## Finding a chosen maximum zone-centre phonon frequency without LO shift among crystals that contain sodium

Which of these 12 crystals that contain sodium has a maximum zone-centre phonon frequency without LO shift of 281.93 cm⁻¹, within 10.00 cm⁻¹? The maximum zone-centre phonon frequency without LO shift is calculated with LDA in SIESTA, one candidate at a time. The table below gives the known mean atomic mass for each candidate.

\begin{tabular}{lr}
\hline
candidate & mean atomic mass (u) \\
\hline
NaO (P4\_2/mmc) & 19 \\
NaZnCO3F (P-6m2) & 24 \\
Na2O (Pn-3m) & 21 \\
NaAg2 (cubic Laves) & 80 \\
NaZnAs (P4/nmm) & 54 \\
NaLi5Bi2 (P3m1) & 59 \\
Na2Au2TeSe (P4mm) & 108 \\
NaAuSe (P4/nmm) & 100 \\
NaLi5P2 (P3m1) & 15 \\
Na2Li2SeS (R3m) & 28 \\
NaLi2Pb (Heusler) & 61 \\
NaLi5As2 (P3m1) & 26 \\
\hline
\end{tabular}

In earlier results for crystals that contain sodium, the ones with a higher mean atomic mass mostly had a lower maximum zone-centre phonon frequency without LO shift. This serves as a guide for the search.

The search starts with Na2O, which gives 466.13 cm⁻¹.

Too high. Moving to a higher mean atomic mass, the next choice is NaLi5As2 (26 u), which yields 450.79 cm⁻¹.

To bring the value down, a crystal with a higher mean atomic mass is needed. Na2Li2SeS, with a mean atomic mass of 28 u, gives 319.08 cm⁻¹.

Since the result is above the target, a crystal with a higher mean atomic mass comes next. NaZnAs, at 54 u, gives 247.95 cm⁻¹.

Here the search comes to an end. Going by the rule that guided it and the results in hand, the crystal being sought would have a mean atomic mass between 28 u and 54 u. None of the candidates still untried falls there. For reference, the closest result was 247.95 cm⁻¹, obtained for NaZnAs.